### Finding the share of Ga replaced by Al that gives GaSb (zinc blende) a chosen Poisson's ratio

We want the share of Ga replaced by Al at which GaSb (zinc blende) has a Poisson's ratio of 0.2574, with a tolerance of 0.0003. Each run is a PBEsol calculation in VASP. Runs can be done at 0, 25, 50, 75 and 100 %, and at no other setting.

At 50 %, the first run gives 0.2626. Too high. A single run does not say which way to change the setting, so the next run is at 75 %. It gives 0.2681. The linear estimate from the last two runs is about 26 %. At 25 %, the nearest available setting, the result is 0.2574. This is within the tolerance, so the search ends.